## Matching a set net spin moment per atom among films that contain cobalt

Among 8 films that contain cobalt, one with a net spin moment per atom of 1.005 μB, within 0.030 μB, is sought. Each candidate gets its own PBEsol calculation in SIESTA 5.4.2. Known density of states near the Fermi level of the candidates, taken from earlier calculations:

```
candidate      crystal structure    film  DOS within 0.2 eV of the Fermi level (states/eV per atom)
CoCuAg(11-20)               P3m1   4.0 Å                                                        0.9
FeCo2Ge(110)             Heusler   4.0 Å                                                        0.9
CoNi2(100)                  C2/m  18.0 Å                                                        1.3
CoPdO2(11-20)               R-3m   8.4 Å                                                        0.6
MnCo2WP2(100)             Pmn2_1   7.1 Å                                                        0.9
CoSb2O6(100)            P4_2/mnm   9.3 Å                                                        0.3
Co3Ru(0001)             P6_3/mmc   6.0 Å                                                        1.6
CoAg(11-20)                 R-3m   9.3 Å                                                        1.1
```

The choice follows earlier results for films that contain cobalt: those with a higher density of states near the Fermi level mostly have a larger net spin moment per atom as well.

A first calculation for CoSb2O6(100) gives 0.345 μB. Since the value is too low, CoAg(11-20) is tried next for its higher density of states near the Fermi level of 1.1 states/eV per atom. It gives 0.873 μB. The last two results give a linear estimate of about 1.3 states/eV per atom for the density of states near the Fermi level. Among the remaining crystals CoNi2(100) is closest, at 1.3 states/eV per atom. It gives 0.998 μB. CoNi2(100) meets the target with 0.998 μB, after three runs.